Finding the strain along [1-100] under uniaxial stress at which Te (P3_121) reaches a target uniaxial stress

Calculations with LDA in the unnamed code were used to determine the strain along [1-100] under uniaxial stress at which Te (P3_121) attains a uniaxial stress of 0.6 GPa, within 0.1 GPa. Only the settings -2, -1, +1 and +2 % are accessible in the present set of runs.

The first run, at -1 %, gives -0.4 GPa. At this stage the result was too low. It is known that more stretching needs more tensile stress, so +1 % was chosen next, giving 0.3 GPa. From a straight line through the two most recent points, the target lies at roughly +1.9 %. At +2 %, the closest setting available, we obtain 0.6 GPa. No further settings were tried, as this value falls within the tolerance. The search thus required three runs.